## Mean nearest-neighbour distance among crystals of space group Cm

The task is to identify which of 10 crystals of space group Cm has a mean nearest-neighbour distance within 0.020 Å of 1.895 Å, calculating the mean nearest-neighbour distance with PBEsol in Quantum ESPRESSO for one candidate at a time. The mean atomic mass of each candidate is known in advance:

```
candidate,mean atomic mass (u)
Zn3HgSe2S2,77.3
La3Al3N2O6,44.4
GaAlN2,31.2
Ga2In4Sb3P3,88.1
TaNb3VN5,58.1
GaInP2,61.6
Bi3SbTe4Se2,141.7
AlGa3SbPN2,52.1
Si3GeC2,30.2
NbMoN2,54.2
```

Earlier results show a trend for crystals of space group Cm. Those whose mean atomic mass is higher mostly have a larger mean nearest-neighbour distance, and this guides the selection.

1. We start with TaNb3VN5: 2.150 Å.
2. The result exceeds the target. Moving to a lower mean atomic mass, we take GaAlN2 (31.2 u), which gives 1.908 Å.

This is the crystal the search was looking for.